The biaxial strain in the (0001) plane is sought at which the volume per atom of InN (wurtzite) reaches 15.674 Å³, within 0.020 Å³. This is answered by calculations with SCAN in VASP. The runs are limited to 0, +0.75, +1.5 and +2.25 %.

First, 0 % is tried. It gives 15.524 Å³. +0.75 % is chosen next. The reason is that the current value is too low and stretching a crystal usually gives it more volume. The run at +0.75 % gives 15.663 Å³. The target of 15.674 Å³ is therefore reached within the tolerance. The search stops here.